The question is at which thickness of a film with (11-20) faces the surface energy of Al3Co (R-3m) reaches 1.88 J/m², within 0.01 J/m². Calculations with EAM in LAMMPS 22 Jul 2025 answer it. Runs are possible only at the following settings: 4.2, 5.6, 7 and 8.4 Å.

Run 1: 8.4 Å. Result: 1.82 J/m². Run 1 used the outermost setting. The value was below the target. Settings past this end do not exist. The search therefore continues inward with 7 Å. This run gives 1.84 J/m². The last step went the right way but not far enough. The next run is at 5.6 Å, further on. It gives 1.88 J/m². This value is within the tolerance around the target of 1.88 J/m². The search is complete after three runs.